The goal is a mean nearest-neighbour distance of 3.212 Å, within 0.002 Å, for BaS (rock salt), and the setting we vary is the biaxial strain in the (111) plane. All runs use PET-OMat-S in UPET. Runs are only possible at the following settings: -1.5, -0.75, 0, +0.75 and +1.5 %.

At 0 %, the first calculation yields 3.229 Å. Our current value is too high. Physics points the way here: stretching a crystal usually moves its atoms apart. Following that, we moved to −0.75 % and obtained 3.220 Å. The linear estimate from the last two runs is about −1.42 %. The closest setting we can use is −1.5 %, which yields 3.211 Å. The result is within the tolerance, which completes the search after three runs.